At what biaxial strain in the (0001) plane does the elastic constant C11 of ZnSiN2 (R3m) come to 297.54 GPa? A result within 3.00 GPa is accepted, and each run is made with PBE+D3(BJ) in Quantum ESPRESSO 7.5. The settings at which a calculation may be performed are restricted to -1.5, -0.75, 0, +0.75 and +1.5 %.

First, the calculation is carried out at 0 %. The result is 324.69 GPa. A value above the target is obtained, and a second point is needed to see the trend. At −0.75 %, the result is 337.52 GPa. A straight line through the last two runs reaches the target at about +1.59 %. The nearest available setting is +1.5 %, which gives 299.48 GPa. The target of 297.54 GPa is thus met within the tolerance, and the search is complete after three runs.